The formation energy of crystals that contain vanadium and the choice of a candidate

Among 12 crystals that contain vanadium, one with a formation energy of -0.1277 eV/atom to within 0.0300 eV/atom is sought. Each candidate in turn is calculated with PBE+D3(BJ) in VASP 6.6.1.

For each candidate the volume per atom is already known from earlier work of this kind and appears in the table that follows.

\begin{tabular}{lr}
\hline
candidate & volume per atom (Å³) \\
\hline
V3Se2S4 (P-3m1) & 16.96 \\
VSnS4 (P3m1) & 19.84 \\
VMoS4 (P-3m1) & 16.85 \\
VSn2Se4S2 (Cm) & 22.46 \\
Zr2VSnSe8 (P-3m1) & 23.29 \\
TaV2AsS6 (Cm) & 18.62 \\
VWS4 (R3m) & 16.77 \\
VSbP2I2 (P-6m2) & 24.86 \\
VSnTe4 (P3m1) & 27.64 \\
Hf2VS6 (C2/m) & 19.86 \\
VGeSe4 (P-3m1) & 20.61 \\
VFeTe2S2 (Cm) & 18.86 \\
\hline
\end{tabular}

Earlier results for crystals that contain vanadium show that those with a larger volume per atom mostly have a higher formation energy. This relation guides the choice among the candidates.

1. For TaV2AsS6, the first candidate, the calculated formation energy is -0.7976 eV/atom.
2. The result is too low. The next candidate therefore has a larger volume per atom: VSbP2I2, at 24.86 Å³, which gives -0.1598 eV/atom.
3. This is too low, so a crystal with a larger volume per atom comes next: VSnTe4, with a volume per atom of 27.64 Å³. It gives -0.1350 eV/atom.

With this result the search is complete after three runs, and this crystal is the one sought.